**Tuning the lattice parameter c of GeTe (R3m) by share of Ge replaced by Sn**

The task is to locate the share of Ge replaced by Sn for which the lattice parameter c of GeTe (R3m) equals 10.75 Å, with a tolerance of 0.02 Å. All runs use LDA in CP2K. Calculations are available only at 0, 25, 50, 75 and 100 %, so the question can be answered only for these settings.

The search begins at 25 %, where the result is 10.68 Å.

This is below the target, and a single run does not show in which direction to move, so a second run is made at 50 %. It gives 10.80 Å.

The target 10.75 Å falls between the results for 25 % and 50 %, which are adjacent settings. Both miss the tolerance. Closest: 50 %, at 10.80 Å. A straight line between the two results crosses the target near 40 %.